Task: find the biaxial strain in the (001) plane at which the volume per atom of GaAlSb2 (P-4m2) reaches 29.476 Å³, within 0.030 Å³. Calculations use PBEsol in GPAW 26.7.0. Runs can only be made at the following settings: 0, +0.75, +1.5 and +2.25 %.

Starting at 0 %, the result is 28.835 Å³. The result so far is too low, and stretching a crystal usually gives it more volume. On that basis the search continues with +0.75 %, which returns 29.055 Å³. A straight line through the two latest points meets the target near +2.19 %, so +2.25 % is chosen. Result: 29.476 Å³. That meets the target of 29.476 Å³ within the set tolerance, so no further runs are needed.